Choosing strain along [11-20] under uniaxial stress to set the band gap of Ga2In2Se3S (P3m1)

Using PBEsol+D3 in SIESTA 5.4.2, I look for the strain along [11-20] under uniaxial stress at which Ga2In2Se3S (P3m1) reaches a band gap of 0.509 eV, within 0.010 eV. Available settings: -3, -2, -1 and 0 %. Calculations at other settings are not possible.

At 0 %, the result is 0.380 eV. My first run used the setting at one end of the range, and its result came out too low. That leaves only settings on one side, so I ran −2 % next, which gives 0.513 eV. This result lies within the tolerance of the target, and I stop after two runs. By interpolation, the setting for exactly 0.509 eV is about −1.94 %.